## How the biaxial strain in the plane normal to [001] changes the band gap of MgTe (wurtzite)

Our task concerns MgTe (wurtzite). We look for the biaxial strain in the plane normal to [001] at which its band gap is 2.19 eV, within 0.01 eV. The calculations use PBE and run in the unnamed code. Only the following settings can be chosen for a run: 0, +0.6, +1.2, +1.8, +2.4 and +3 %.

At +1.8 %, the first calculation yields 2.17 eV. The result is below the target. We do not yet know the direction to move. We try 0 % and get 2.37 eV. The target lies between the results at 0 % and +1.8 %. So we try +1.2 %, which lies between them. It gives 2.23 eV. The settings +1.2 % and +1.8 % are neighbours. The target of 2.19 eV lies between their results. Neither result is within the tolerance, though. The closer one is +1.8 %, with 2.17 eV. A straight line between the two results reaches the target at about +1.60 %.